**Screening of films with (100) faces for a specified electron affinity**

Which of 9 films with (100) faces has an electron affinity of 3.2 eV, within 0.1 eV? Candidates are calculated one by one, using PBE in CP2K. Structural relaxation was carried out separately, with PBEsol, prior to these calculations. The band gap of each candidate is known from earlier calculations and is listed below.

| candidate | crystal structure | film | band gap (eV) |
|---|---|---|---|
| BiVO4(100) | P4/nbm | 8.4 Å | 1.294 |
| Al4GaAs5(100) | Imm2 | 4.0 Å | 1.893 |
| Sc2GeTe2Se2(100) | Imm2 | 5.6 Å | 0.588 |
| HfTiO4(100) | C2/m | 15.0 Å | 1.955 |
| SrHfO3(100) | I4/mcm | 11.4 Å | 3.945 |
| ZrTiO4(100) | C2 | 4.9 Å | 3.878 |
| AlBN2(100) | Pmn2_1 | 12.7 Å | 2.886 |
| YAgTe2(100) | P-42_1m | 17.3 Å | 0.676 |
| PbS2(100) | I4/mcm | 12.1 Å | 0.297 |

In films with (100) faces, earlier calculations show the electron affinity tending to be smaller when the band gap is larger. Candidates are chosen with this in mind.

We began with YAgTe2(100), which gives 4.5 eV. Being too high, this points towards a larger band gap. The candidate HfTiO4(100), with a band gap of 1.955 eV, gives 4.0 eV. Since the value is too high, the search moves to a larger band gap and takes AlBN2(100) (2.886 eV), which yields 2.2 eV. Search closed after three runs. On the results to date and the rule used to guide the search, the required crystal should have a band gap between 1.955 eV and 2.886 eV. None of the candidates not yet tried falls within that range. The nearest result was that of HfTiO4(100), at 4.0 eV.